The question is which of 9 crystals of space group I4/mmm has a volume per atom of 14.7 Å³, within 1.0 Å³. The volume per atom is calculated for one candidate at a time with PBE in the unnamed plane-wave code. Each candidate's mean atomic mass, known beforehand, appears in the table below.

| candidate | mean atomic mass (u) |
|---|---|
| Mg2B | 20 |
| Be2Al | 15 |
| La3LuO2 | 104 |
| AlIn2As2P | 73 |
| Fe | 56 |
| Sr3Ga | 83 |
| Y | 89 |
| Ta3Cu | 152 |
| MgCd2SeS2 | 65 |

For crystals of space group I4/mmm, earlier results point to a link: a higher mean atomic mass usually comes with a larger volume per atom. The search uses this as a guide.

The first candidate is AlIn2As2P, with a volume per atom of 26.8 Å³.

Since the result is above the target, the next candidate has a lower mean atomic mass. The choice is Mg2B (20 u), which gives 15.3 Å³.

This crystal is the one the search was looking for, found after two runs.